## Finding the share of Al replaced by Sc that gives Al3GaO6 (R3) the wanted mean nearest-neighbour distance

At which share of Al replaced by Sc does the mean nearest-neighbour distance of Al3GaO6 (R3) reach 2.025 Å, within 0.007 Å? To answer this, we ran SevenNet-0 calculations in SevenNet. Keep in mind that results exist only at 0, 33.3, 66.7 and 100 %.

Starting at 66.7 %, we get 1.952 Å. That is too low, and one run doesn't show which way to go, so a second run follows at 100 %. It gives 2.030 Å. That counts as a match for the target, and the search ends here after two runs.